# Search over strain along [11-20] under uniaxial stress for a target transverse strain of Cs2CrAgCl6 (P-3m1)

Which strain along [11-20] under uniaxial stress gives Cs2CrAgCl6 (P-3m1) a transverse strain of 0.183 %, within 0.040 %? Runs with PET-OMat-S in UPET 0.3.1 settle it. Runs can be done only at -2, -1, +1 and +2 %.

Starting point: +1 %, giving -0.205 %. The current result is too low. Because a crystal that is stretched in one direction usually shrinks across it, the step goes to -1 %. It gives 0.179 %. The result is close enough to 0.183 %, and the search ends here.